We look for the thickness of a film with (100) faces that brings the electron affinity of HfO2 (P4_2/nmc) to 2.016 eV, with a tolerance of 0.020 eV. The calculations use revPBE as implemented in GPAW 26.7.0. The crystal structures had been relaxed beforehand with PBE. We can run calculations at 3.6, 5.4, 7.2 and 9 Å, and at no other settings.

Our first run is at 7.2 Å and gives 1.909 eV. This is too low, and a single run does not show which way to go, so a second run follows at 9 Å. It gives 1.750 eV. We went the wrong way, so the next run goes to 5.4 Å instead. It gives 2.013 eV. The result falls within the tolerance, which completes the search in three runs.